At which strain along [001] under uniaxial stress does the uniaxial stress of Ta2Ni (antifluorite) reach 0.43 GPa, within 0.10 GPa? Calculations with PET-OMAD-S in UPET 0.3.1 answer this. Calculations are available only at the following settings: -1.6, -0.8, +0.8 and +1.6 %.

A first calculation at −0.8 % yields −0.53 GPa. So far the result is too low. It is known that more stretching needs more tensile stress. The search therefore continues with +0.8 % and obtains 0.43 GPa. That falls within the tolerance, which ends the search. It took two runs in total.